Target: a density of 15.26 g/cm³ for CuAu (P4/mmm), give or take 0.05 g/cm³. The setting to find is the pressure. Calculations are done with PBE in Quantum ESPRESSO 7.5. The available settings are 0, 3, 6, 9 and 12 GPa. There are no runs at any other setting.

The first calculation, at 0 GPa, yields 14.48 g/cm³.

We know that pressure raises the density. With the current value too low, that points to 3 GPa, and the run there gives 14.75 g/cm³.

On a straight line through the last two results, the target sits at about 8.7 GPa. At 9 GPa, the nearest setting, we get 15.27 g/cm³.

This lies within the tolerance of the target, and the search is done.